Among 11 films with (11-20) faces, we look for one with a surface energy of 3.5 J/m², within 0.1 J/m², calculating each candidate separately with r2SCAN in the unnamed plane-wave code.

Earlier calculations give the mean nearest-neighbour distance for every candidate, as shown in the table.

```json
[
  {"candidate": "Nb2SbC(11-20)", "crystal structure": "P6_3/mmc", "film": "6.6 Å", "mean nearest-neighbour distance (Å)": 2.3115},
  {"candidate": "NaCrSe2(11-20)", "crystal structure": "R-3m", "film": "3.7 Å", "mean nearest-neighbour distance (Å)": 2.5297},
  {"candidate": "Li2SnN2(11-20)", "crystal structure": "P-3m1", "film": "8.1 Å", "mean nearest-neighbour distance (Å)": 2.0579},
  {"candidate": "ZnCu(11-20)", "crystal structure": "R-3m", "film": "5.3 Å", "mean nearest-neighbour distance (Å)": 2.4630},
  {"candidate": "TiW2CN2(11-20)", "crystal structure": "P-6m2", "film": "5.7 Å", "mean nearest-neighbour distance (Å)": 2.0564},
  {"candidate": "ScTlS2(11-20)", "crystal structure": "P6_3/mmc", "film": "7.5 Å", "mean nearest-neighbour distance (Å)": 2.6106},
  {"candidate": "TiNbC(11-20)", "crystal structure": "P3m1", "film": "7.6 Å", "mean nearest-neighbour distance (Å)": 2.0733},
  {"candidate": "Zn2SeS(11-20)", "crystal structure": "P3m1", "film": "9.7 Å", "mean nearest-neighbour distance (Å)": 2.3335},
  {"candidate": "Zn2Cd3Se2S3(11-20)", "crystal structure": "R3m", "film": "8.1 Å", "mean nearest-neighbour distance (Å)": 2.4069},
  {"candidate": "GaAlAs2(11-20)", "crystal structure": "P3m1", "film": "16.0 Å", "mean nearest-neighbour distance (Å)": 2.4351},
  {"candidate": "ScInN2(11-20)", "crystal structure": "P3m1", "film": "7.1 Å", "mean nearest-neighbour distance (Å)": 2.0598}
]
```

Earlier results for films with (11-20) faces show that those with a larger mean nearest-neighbour distance mostly have a lower surface energy. This guides the choice of candidates. First in line is ScInN2(11-20), with a calculated value of 1.6 J/m². Since the value is too low, we turn to TiW2CN2(11-20), with a smaller mean nearest-neighbour distance of 2.0564 Å. The result is 3.5 J/m². This is the crystal that was sought, and no further candidates need to be checked.